### Finding the strain along [1-100] under uniaxial stress that gives La2SO2 (P-3m1) a target volume per atom

For La2SO2 (P-3m1), we look for the strain along [1-100] under uniaxial stress at which the volume per atom comes to 19.05 Å³ within 0.01 Å³. All runs use PBEsol and are done in VASP 6.6.1. Runs can be done at -3, -2, -1 and 0 %, but not at any setting in between or beyond.

The first run, at 0 %, gives 19.19 Å³. The current result is too high. Given that stretching a crystal usually gives it more volume, the setting −1 % is the sensible next step, and it yields 19.12 Å³. A straight line through the last two runs reaches the target at about −2.0 %. The nearest available setting is −2 %, which gives 19.06 Å³. That falls close enough to 19.05 Å³, and the search is done.